At which biaxial strain in the (001) plane does the minimum direct gap of ZrHfTi2O8 (Pmmm) reach 1.962 eV, within 0.006 eV? We answer this with PBE calculations in the unnamed plane-wave code. Calculations can be done at -2, -1, 0, +1 and +2 % only, which sets the resolution of the answer.

A first run at +1 % yields 1.882 eV. Too low, but a single run does not tell us the direction. At 0 % the result is 1.914 eV. Since the last step fell short, we go on to -1 %, which returns 1.942 eV. A straight line through the last two runs reaches the target at about -1.7 %. The nearest available setting is -2 %, which gives 1.964 eV. This is within the tolerance, so the search stops here.